Using the unnamed code at the PBEsol level, we searched for the biaxial strain in the (0001) plane giving BaAlSiH (P3m1) a minimum direct gap of 1.19 eV, within 0.01 eV. Calculations can only be run at the following settings: -2.4, -1.6, -0.8 and 0 %.

The run at −1.6 % comes out at 1.26 eV. The value is above the target. With only one point the direction is unclear, so a second run at −2.4 % was made, giving 1.30 eV. The last two points, joined by a straight line, meet the target at about −0.20 %. We used 0 %, the nearest setting, which gives 1.19 eV. That is within the tolerance of the target, so the search stops here.